# Screening crystals that contain aluminium for a wanted value of the band gap

This experiment searches 11 crystals that contain aluminium for a band gap of 1.97 eV, allowing 0.10 eV either way. Each candidate is calculated separately with r2SCAN+D3(BJ)-ATM, using the unnamed plane-wave code.

The following values of mean nearest-neighbour distance come from earlier calculations on the candidates.

```
candidate    structure  mean nearest-neighbour distance (Å)
NaAlO2        P4_12_12                                 1.88
KAlO2         P4_12_12                                 1.99
LaAlO3            R-3c                                 2.02
AlBAs2            P3m1                                 2.21
AlAgSe2       P6_3/mmc                                 2.48
AlP        zinc blende                                 2.36
ScAlO3            R-3c                                 1.91
AlAgO2        P6_3/mmc                                 1.96
LiAlO2        P4_12_12                                 1.80
GaAlAs2           P3m1                                 2.44
AlAgS2        P6_3/mmc                                 2.36
```

The choice of candidates is guided by a trend seen in earlier results for crystals that contain aluminium: where the mean nearest-neighbour distance is larger, the band gap is mostly smaller. LaAlO3 is calculated first, and its band gap is 4.38 eV. The result lies above the target, which points to a larger mean nearest-neighbour distance. The next candidate is AlP, with 2.36 Å, and it gives 1.91 eV. The deviation is within the tolerance. The crystal sought has therefore been found after two runs.